### Adjusting the biaxial strain in the (100) plane to obtain a chosen minimum direct gap for SiSe2 (Ibam)

The aim is to find the biaxial strain in the (100) plane at which the minimum direct gap of SiSe2 (Ibam) reaches 2.450 eV, within 0.010 eV. Calculations with r2SCAN+D3(BJ) in VASP are used to answer this. Only the settings -1.5, 0, +1.5 and +3 % were available for the runs.

The search begins at 0 %, with a result of 2.288 eV.

The value is below the target. Since one run alone does not indicate the direction, a second calculation follows at +3 %, yielding 2.444 eV.

The result lies within the tolerance, and the search is complete after two runs.